Screening of crystals of two elements for a chosen volume per atom

Which of 12 crystals of two elements has a volume per atom of 11.64 Å³, within 0.40 Å³? We calculate volume per atom for one candidate at a time, at the PBE level with the unnamed plane-wave code.

The table below lists the known mean atomic mass of every candidate.

```
candidate   structure  mean atomic mass (u)
HfSi3          I4/mmm                  65.7
TiPt        CsCl type                 121.5
CdMo2            R-3m                 101.4
K3Rh       Cu3Au type                  55.1
Nb2C3           Pm-3m                  44.4
KIr3            Im-3m                 153.9
Hf3S5            Cmcm                  87.0
MgH2           C222_1                   8.8
Na3H2           P-3m1                  14.2
Zn2H           P6/mmm                  43.9
Ag2B3           P-3m1                  49.6
Pt3Ge2          P-4m2                 146.1
```

Earlier results for crystals of two elements indicate that those with a higher mean atomic mass mostly have a larger volume per atom, which is used to guide the search.

The first candidate, Hf3S5, gives a volume per atom of 22.37 Å³.

Since the value is too high, Na3H2 is tried next, having a lower mean atomic mass of 14.2 u. It yields 18.20 Å³.

A lower mean atomic mass is needed, and MgH2 (8.8 u) is calculated next, returning 11.41 Å³.

This crystal is the one sought, and the search ends after three runs.